This search aimed to find the strain along [010] under uniaxial stress that brings the uniaxial stress of Zr3GeO8 (Immm) to -7.8 GPa, within 1.0 GPa. All runs used rigid-ion Morse in LAMMPS 22 Jul 2025. Runs were only possible at -2, -1, +1 and +2 %.

We started at -1 %, which gave -5.2 GPa.

Because more stretching needs more tensile stress and the last result was too high, the next setting followed directly: -2 %. Its run gave -10.8 GPa.

We found no setting that hit -7.8 GPa within the tolerance. The neighbouring settings -2 % and -1 % fell on either side of it, and the closer result came from -1 %, at -5.2 GPa. A straight line through both results crossed the target near -1.5 %.